The question addressed was at what pressure the lattice parameter b of HfTaNb2N4 (P2/m) would be 3.122 Å, with a tolerance of 0.002 Å. It was answered by a series of PBE calculations in VASP. Only the settings 0, 2.5, 5, 7.5 and 10 GPa were accessible to the calculations.

The search began at 2.5 GPa, where the result was 3.141 Å. The current value was too high, and because pressure usually shortens the lattice parameters, the search turned to the side this implied. At 7.5 GPa the result was 3.125 Å. The last step had gone in the right direction but not far enough, so the next run was made further on, at 10 GPa. It gave 3.117 Å. Between the neighbouring settings 7.5 GPa and 10 GPa the value passed the target of 3.122 Å, yet both results remained outside the tolerance. Setting 7.5 GPa gave the closest value, 3.125 Å, and a straight line through the two results reached the target near 8.4 GPa.